The task is to find, among 8 crystals that contain nitrogen, a crystal whose bulk modulus is 146.2 GPa within 5.0 GPa. We use rSCAN in VASP and calculate one candidate after the other.

We start from the volume per atom of each candidate, which earlier calculations provide. The values are collected below.

```
candidate            volume per atom (Å³)
InN (wurtzite)                      15.58
YScN2 (P4/mmm)                      13.10
TiN (rock salt)                      9.47
HfNF (half-Heusler)                 11.13
VN (rock salt)                       8.60
HfN (rock salt)                     11.44
AlN (wurtzite)                      10.34
ZrN (rock salt)                     12.02
```

To choose the next candidate, we use a trend seen in earlier results for crystals that contain nitrogen: those with a larger volume per atom mostly have a lower bulk modulus. Our first run is for VN, which gives 343.4 GPa. We need a lower result, which points to a larger volume per atom. InN, with 15.58 Å³, gives 143.1 GPa. We are within the tolerance now, so the search stops here with this crystal after two runs.